The task is to find the biaxial strain in the (0001) plane that brings the mean nearest-neighbour distance of V2SiC (R-3m) to 2.166 Å within 0.001 Å. I use PBEsol in GPAW 26.7.0 for each run. The settings available to me are 0, +0.75, +1.5 and +2.25 %, and nothing in between.

I start at 0 %, which gives 2.158 Å. With the value too low, I use the fact that stretching a crystal usually moves its atoms apart and pick +0.75 % next. This gives 2.162 Å. The straight line through the last two runs crosses the target at about +1.50 %. I therefore calculate at +1.5 %, the nearest setting, which yields 2.166 Å. That is close enough to the target of 2.166 Å, and I stop.